This section searches 11 films that contain phosphorus for an ionisation energy of 5.99 eV, with a tolerance of 0.04 eV. We compute the ionisation energy of one candidate after another with PBE in CP2K. The geometries rest on LDA, with which we relax each crystal before the calculations reported here.

The table below lists the band gap for every candidate, taken from earlier calculations.

```
candidate           crystal structure                   film  band gap (eV)
Al2AsP(11-20)                    P3m1                  3.9 Å           2.14
Ga3AsP2(11-20)                   P3m1                  3.9 Å           1.74
In2SbP(110)                         –  9 Å, P at the surface           0.58
RuP4(001)                         P-1                 18.5 Å           0.43
Ga5AsP2N2(11-20)                  R3m                  7.2 Å           1.07
GaAlP2(11-20)                    P3m1                  7.6 Å           1.84
Ga2AsP(11-20)                     R3m                  9.7 Å           0.80
Ga3SbAsP(11-20)                  P3m1                  4.0 Å           1.53
Ga3SbP2(11-20)                   P3m1                  7.9 Å           0.87
Ga2In2As3P(11-20)                 R3m                 10.2 Å           0.81
Al2Ga3As2P3(11-20)                R3m                  5.8 Å           0.31
```

Earlier results for films that contain phosphorus show that those with a larger band gap mostly have a higher ionisation energy. This guides the choice of candidates.

The search starts with Ga3SbAsP(11-20). Its ionisation energy is 5.08 eV. Since the result falls short of the target, the next candidate has a larger band gap. We take Al2AsP(11-20) (2.14 eV) and find 6.00 eV. With this crystal the search reaches its goal. It takes two runs in all.